SrTi2PbO6 (P4/mmm): the biaxial strain in the (001) plane required for a prescribed volume per atom

The aim was to find the biaxial strain in the (001) plane that brings the volume per atom of SrTi2PbO6 (P4/mmm) to 11.508 Å³, within a tolerance of 0.020 Å³, on the basis of PBEsol calculations carried out in GPAW. Runs can be carried out only at -3, -2, -1 and 0 %, with no intermediate settings.

The search starts at 0 % with a result of 11.966 Å³. It is known that stretching a crystal usually gives it more volume. As the value reached so far is too high, the search moves to the side this points to, where −1 % gives 11.812 Å³. A straight line through the last two runs reaches the target at about −3.0 %. The nearest available setting is −3 %, which gives 11.516 Å³. Since this is within the tolerance, the search is complete after three runs.